The pressure at which LiZnPS4 (I-4) reaches a desired density

At which pressure does the density of LiZnPS4 (I-4) reach 2.51 g/cm³, within 0.01 g/cm³? Calculations with PBE in the unnamed plane-wave code answer this. Each candidate setting must come from this list: 0, 0.5, 1 and 2 GPa.

At 0.5 GPa, the calculation returns 2.54 g/cm³. So far the result is too high, and physics points the way: pressure raises the density. The search therefore tries 0 GPa and obtains 2.50 g/cm³. This one is within the tolerance, and the search finishes. An interpolation between the runs places exactly 2.51 g/cm³ near 0.125 GPa.